# Locating the pressure at which WMoTe2Se2 (P3m1) attains a given lattice parameter c

Calculations with PET-OMat-S+D3(BJ) in UPET 0.3.1 are used to locate the pressure at which the lattice parameter c of WMoTe2Se2 (P3m1) reaches 13.0327 Å to within 0.0200 Å. Runs are limited to 0, 1.5, 3 and 4.5 GPa, and no intermediate settings are available.

The first run, at 4.5 GPa, gives 12.7906 Å.

Physically, pressure usually shortens the lattice parameters. As the value so far is too low, the next run was made with 1.5 GPa, which yields 13.0421 Å.

The deviation from the target is now within the tolerance. In all, two runs were made.